Screening crystals of three elements for a wanted density

For a set of 11 crystals of three elements, the task is to find one with a density of 12.8 g/cm³, within 0.4 g/cm³. Candidates are calculated one by one with r2SCAN in the unnamed plane-wave code.

Each candidate's mean atomic mass is known in advance and is given in the following table.

```
candidate  structure  mean atomic mass (u)
TiTaMo2         P2/m                 105.2
Sb2SeO2       I4/mmm                  70.9
ScZn2Ge2      I4/mmm                  64.2
CaCu2O3         Pmmn                  35.9
TiTa3N4        P-6m2                  80.8
HfW2C3         P-3m1                  97.0
ScPO4       I4_1/amd                  23.3
NaBiO2        P2_1/m                  66.0
NaGdO2      I4_1/amd                  53.1
CuInS2         P-4m2                  60.6
CsAsF6           R-3                  40.2
```

Among crystals of three elements, a higher mean atomic mass has mostly come with a higher density in earlier results. The search used this to decide which candidate to try.

We start with CsAsF6, which gives a density of 3.9 g/cm³. The value lies below the target. The next candidate, HfW2C3, has a higher mean atomic mass of 97.0 u and gives 14.7 g/cm³. From a straight line through the last two results, the target should lie at a mean atomic mass of about 87.0 u. TiTa3N4, at 80.8 u, is the nearest of those left and gives 12.7 g/cm³. The result matches the target of 12.8 g/cm³ within the tolerance, so this crystal is the one sought.